For Al (P6_3/mmc), the pressure giving a density of 2.851 g/cm³ (within 0.008 g/cm³) is determined by a series of r2SCAN runs in GPAW. Calculations are available for 0, 1.5, 3 and 6 GPa only.

At 0 GPa, the first run yields 2.803 g/cm³. So far the value is too low. 1.5 GPa is tried next, since pressure raises the density. It gives 2.848 g/cm³. The target is thus met within the tolerance after two runs.